Which biaxial strain in its plane gives GaSe (single layer) the wanted mean nearest-neighbour distance

At which biaxial strain in its plane does the mean nearest-neighbour distance of GaSe (single layer) reach 2.4776 Å, within 0.0009 Å? This is answered with PBE calculations in CP2K. The accessible settings are limited to -0.8, 0, +0.8 and +1.6 %, and no intermediate values can be run.

The search starts at 0 %, which gives 2.4828 Å. So far the result is too high, and stretching a crystal usually moves its atoms apart. This points to −0.8 % as the next setting, which yields 2.4770 Å.

This is within the tolerance of the target, and the search ends. Between the runs, interpolation puts the point of exactly 2.4776 Å at about −0.717 %.